We searched for the thickness of a hydrogen-capped film with (110) faces that brought the ionisation energy of SiGe (zinc blende) to 4.837 eV, within 0.030 eV, using r2SCAN calculations in GPAW. Calculations were possible only at 3.9, 5.9, 7.8 and 9.8 Å, so the search was restricted to these settings.

The first run, at 7.8 Å, gave 4.715 eV. Because the value was too low and one run could not tell the direction, the next run was placed at 9.8 Å. It gave 4.645 eV. That moved away from the target, and we turned to the other side with a run at 3.9 Å, which gave 5.147 eV. The results at 3.9 Å and 7.8 Å bracketed the target. A run at 5.9 Å, in between, gave 4.849 eV. The value fell within the tolerance around the target of 4.837 eV, which ended the search.